For In3SbAsP (Imm2), the goal is a volume per atom of 30.352 Å³ within 0.030 Å³, and TPSS calculations in VASP 6.6.1 are used to find the biaxial strain in the (001) plane that achieves it. Because the runs could be performed only at -0.75, 0, +0.75 and +1.5 %, the search for the wanted value is restricted to these settings.

We begin at +0.75 %, which yields 30.532 Å³. The value so far was too high. Because stretching a crystal usually gives it more volume, the next run used -0.75 %, which gave 30.125 Å³. Following a linear estimate of about +0.09 % from the last two runs, we take the closest available setting, 0 %, which gives 30.333 Å³. That is close enough to the target of 30.352 Å³, and the search is complete after three runs.